## Searching crystals that contain copper for a given elastic constant C33

The candidates are 13 crystals that contain copper. The goal is an elastic constant C33 of 447 GPa, within 20 GPa. Each candidate is calculated separately with PBE in the unnamed code.

For each candidate, the formation energy is already known from earlier calculations. The table shows these values.

```json
[
  {"candidate": "CuBiO2", "structure": "P4mm", "formation energy (eV/atom)": -0.6792},
  {"candidate": "GaCuO2", "structure": "P6_3/mmc", "formation energy (eV/atom)": -1.3024},
  {"candidate": "CuHgTeS", "structure": "P-4m2", "formation energy (eV/atom)": -0.0886},
  {"candidate": "Al4CuIr", "structure": "R-3m", "formation energy (eV/atom)": -0.4543},
  {"candidate": "Al2InCuO4", "structure": "P-6m2", "formation energy (eV/atom)": -2.0782},
  {"candidate": "GaInCu2O4", "structure": "P-6m2", "formation energy (eV/atom)": -1.1601},
  {"candidate": "AlCuSe2", "structure": "I-42d", "formation energy (eV/atom)": -0.6275},
  {"candidate": "InCu2Sb", "structure": "P-6m2", "formation energy (eV/atom)": -0.0176},
  {"candidate": "LiZnCu2", "structure": "P4/mmm", "formation energy (eV/atom)": -0.1113},
  {"candidate": "ScGaCu2O4", "structure": "P-3m1", "formation energy (eV/atom)": -1.8113},
  {"candidate": "LiIn2CuS4", "structure": "I-4", "formation energy (eV/atom)": -0.7244},
  {"candidate": "TiAlCu", "structure": "P3m1", "formation energy (eV/atom)": -0.0730},
  {"candidate": "NaSc2CuTe4", "structure": "P4/mmm", "formation energy (eV/atom)": -0.7722}
]
```

The choice of candidates is guided by earlier results for crystals that contain copper. In these, the elastic constant C33 is mostly lower when the formation energy is higher. Candidate one is NaSc2CuTe4. It yields 114 GPa. This result is too low. The next candidate therefore has a lower formation energy. It is Al2InCuO4, with a formation energy of -2.0782 eV/atom. Its result is 450 GPa. The target of 447 GPa is met by this crystal. The search stops after two runs.